For GaSe (P6_3/mmc), the biaxial strain in the (0001) plane is changed until the minimum direct gap is 0.50 eV, within 0.03 eV. All runs are done with PBE+D3(BJ) in VASP 6.6.1. Only the values 0, +0.8, +1.6 and +2.4 % can be sampled in the calculations.

At 0 %, the first run gives 0.84 eV. Run one used the outermost setting, and the value came out too high. The remaining settings are all on one side. The search moved to +0.8 %. This run gave 0.66 eV.

A linear estimate from the last two runs puts the target near +1.51 %. The closest setting is +1.6 %. It gives 0.48 eV. The result is within the tolerance, so the search stops. In total we made three runs.